Which of 10 crystals that contain aluminium has a band gap of 1.2 eV, within 0.1 eV? Candidates are calculated one by one with r2SCAN+rVV10 in VASP. All structures were relaxed with PBE before these calculations. Mean atomic mass is already known for all candidates:

| candidate | structure | mean atomic mass (u) |
|---|---|---|
| AlGa2Sb2As | Imm2 | 80.8 |
| YAlO3 | R-3c | 32.8 |
| AlMo3 | Immm | 78.7 |
| YAlO3 | cubic perovskite | 32.8 |
| AlGaPN | P3m1 | 35.4 |
| LuScAl2O6 | P4/mmm | 37.0 |
| AlBiO3 | R3m | 56.8 |
| AlGa2InAs2N2 | P3m1 | 57.4 |
| AlInSbP | Pmm2 | 73.6 |
| AlIn3P4 | Cm | 61.9 |

The choice follows a trend seen before in crystals that contain aluminium. A higher mean atomic mass there mostly means a smaller band gap. Starting with AlMo3, the band gap comes out as 0.0 eV. Result too low. Next candidate AlIn3P4, mean atomic mass 61.9 u, lower than before. Result 1.4 eV. The result is above target, so AlInSbP, with a higher mean atomic mass of 73.6 u, is next. It gives 0.5 eV. After three runs, the search stops here. The trend in the results and the search rule place the wanted mean atomic mass between 61.9 u and 73.6 u, and no untried crystal has a value there. The nearest was AlIn3P4's, at 1.4 eV.